**Nb3Ru4Mo (Pmmm): finding the pressure that gives a chosen density**

For Nb3Ru4Mo (Pmmm), the density depends on the pressure. Runs with r2SCAN in GPAW are used to find where it equals 10.956 g/cm³, within 0.070 g/cm³. Runs are possible at 0, 5, 10 and 20 GPa and at no other setting.

The search starts at 0 GPa, where the value is 10.365 g/cm³. The value so far is too low. It is known that pressure raises the density. The next setting is therefore 10 GPa, on the side this points to. It gives 10.768 g/cm³. The target is still ahead. The next setting, 20 GPa, gives 11.132 g/cm³. The search therefore finds no suitable setting. The target of 10.956 g/cm³ lies between the results of the adjacent settings 10 GPa and 20 GPa. Both lie outside the tolerance. The closer one is 20 GPa, which yields 11.132 g/cm³. Interpolating linearly between the two gives about 15.2 GPa.